## Search for a specified maximum zone-centre phonon frequency without LO shift in crystals of space group P3m1

Which of 11 crystals of space group P3m1 has a maximum zone-centre phonon frequency without LO shift of 304 cm⁻¹, within 20 cm⁻¹? We answer this by calculating the maximum zone-centre phonon frequency without LO shift of one candidate after another with PBEsol in CP2K. Earlier calculations provide the mean nearest-neighbour distance of each candidate, listed as follows.

\begin{tabular}{lr}
\hline
candidate & mean nearest-neighbour distance (Å) \\
\hline
Si3Ge & 2.38 \\
Pb4TeSeS2 & 2.93 \\
HgZnTe2 & 2.71 \\
ZrGeC2 & 2.05 \\
Hg2SeS & 2.59 \\
NbSiC2 & 1.96 \\
SiSn & 2.54 \\
HfCdN2 & 2.17 \\
Cd2SeS & 2.56 \\
Si7Ge & 2.37 \\
YAlN2 & 1.99 \\
\hline
\end{tabular}

Among crystals of space group P3m1, a larger mean nearest-neighbour distance mostly goes with a lower maximum zone-centre phonon frequency without LO shift, according to earlier results. The search uses this trend. SiSn is calculated first and gives a maximum zone-centre phonon frequency without LO shift of 443 cm⁻¹. Being above the target, the result calls for a larger mean nearest-neighbour distance. The next candidate, Hg2SeS at 2.59 Å, gives 244 cm⁻¹. To raise the result, we select Cd2SeS, with a smaller mean nearest-neighbour distance of 2.56 Å. Its value is 263 cm⁻¹. The search ended without a match. The results so far and the rule that guided the search place the wanted crystal at a mean nearest-neighbour distance between 2.54 Å and 2.56 Å, but none of the untried candidates falls in that range. The closest value came from Cd2SeS, at 263 cm⁻¹.